# Searching films with (111) faces for a chosen work function

Out of 11 films with (111) faces, which one comes to a work function of 5.137 eV, within 0.060 eV? We check the candidates one after another with PBEsol in the unnamed code. The table below collects the mean nearest-neighbour distance of each candidate, taken from earlier calculations.

| candidate | crystal structure | film | mean nearest-neighbour distance (Å) |
|---|---|---|---|
| Ti3Au(111) | Cu3Au type | 11.6 Å | 2.8120 |
| MnBe3(111) | Cu3Au type | 9.3 Å | 2.1959 |
| Co(111) | Fd-3m | 13.2 Å | 2.3593 |
| CsRbSbCl6(111) | – | 12 Å, Cs at the surface | 2.7435 |
| RbKSbCl6(111) | – | 12 Å, K at the surface | 2.7046 |
| W(111) | bcc | 22.8 Å | 2.6637 |
| ThTl3(111) | – | 11 Å, Th at the surface | 3.2511 |
| Fe2Ni3Pd3(111) | – | 8 Å, Pd at the surface | 2.4440 |
| Mo3S2O4(111) | – | 8 Å, S at the surface | 2.1606 |
| TaMnPt6(111) | – | 9 Å, Ta at the surface | 2.6708 |
| CeYAl6(111) | – | 10 Å, Y at the surface | 2.9100 |

Among films with (111) faces, a larger mean nearest-neighbour distance has mostly gone together with a smaller work function in earlier results. That helps decide which candidate to try.

The first candidate is MnBe3(111), with a work function of 5.321 eV. That is too high, so the next pick has a larger mean nearest-neighbour distance: Co(111), at 2.3593 Å. It gives 5.145 eV. That matches the target of 5.137 eV, so this crystal is the one the search was after.